Which of 8 crystals that contain titanium comes to a formation energy of -0.661 eV/atom, within 0.030 eV/atom? Calculations with PET-OMAD-S in UPET, made one candidate at a time, answer this.

For each candidate, the mean nearest-neighbour distance was already available from earlier calculations. These values are as follows.

| candidate | structure | mean nearest-neighbour distance (Å) |
|---|---|---|
| ZrTi3N4 | Pm-3m | 2.156 |
| HfTiSiGe | Pmm2 | 2.623 |
| TiNbSiGe | Pmm2 | 2.603 |
| TiPN3 | Amm2 | 1.703 |
| ZrTiGe2 | R-3m | 2.599 |
| TiTa | P-3m1 | 2.877 |
| TiRh2W | P4/mmm | 2.692 |
| TiGa2Ag | P4/mmm | 2.776 |

Among crystals that contain titanium, a larger mean nearest-neighbour distance has mostly gone with a higher formation energy in earlier results. This guided the choice of candidates.

A first calculation for ZrTi3N4 gave -1.903 eV/atom.

This is too low, so I turned to a crystal with a larger mean nearest-neighbour distance: TiTa, whose mean nearest-neighbour distance is 2.877 Å. It gave 0.131 eV/atom.

From the last two results, a linear estimate pointed to a mean nearest-neighbour distance of about 2.596 Å. Among the remaining candidates, ZrTiGe2 was closest, with 2.599 Å, and its result was -0.666 eV/atom.

With this result inside the tolerance, this crystal is the one sought, found after three runs.